At which share of As replaced by P would the lattice parameter a of AlInBiAs (R3m) come to 7.51 Å, within 0.01 Å? We answered this with PET-OMat-S+D3(BJ) runs in UPET 0.3.1. Only the settings 0, 33.3, 66.7 and 100 % were accessible to the calculations.

The search began at 66.7 %, with a result of 7.56 Å.

As the value was too high and the direction unclear, we made a second run at 100 %. The result was 7.51 Å.

This was within the tolerance, and the search ended after two runs.